I want to find, among 11 crystals of space group Pmm2, one with a density of 12.4 g/cm³ within 0.4 g/cm³. Each candidate is calculated separately with PBE in SIESTA.

The mean atomic mass of each candidate is already known and listed below.

| candidate | mean atomic mass (u) |
|---|---|
| Ta5NbPtIr | 173.12 |
| CuAuSnBi | 147.05 |
| Ni2PdPt | 104.72 |
| LaAlAsP | 67.95 |
| Ti2V2CN3 | 31.46 |
| Sr2ScTaO6 | 49.71 |
| CsScSO | 56.48 |
| WMoN2 | 76.95 |
| HfCrN2 | 64.62 |
| BaZr2PbO6 | 62.30 |
| Zr3HfSe8 | 90.33 |

Earlier results for crystals of space group Pmm2 show that those with a higher mean atomic mass mostly have a higher density. I use this to choose the next candidate.

1. My first choice is HfCrN2, which gives 10.6 g/cm³.
2. To bring the value up I need a higher mean atomic mass, so I calculate WMoN2 (76.95 u) and find 12.4 g/cm³.

That matches the target of 12.4 g/cm³ within the tolerance, so I stop here.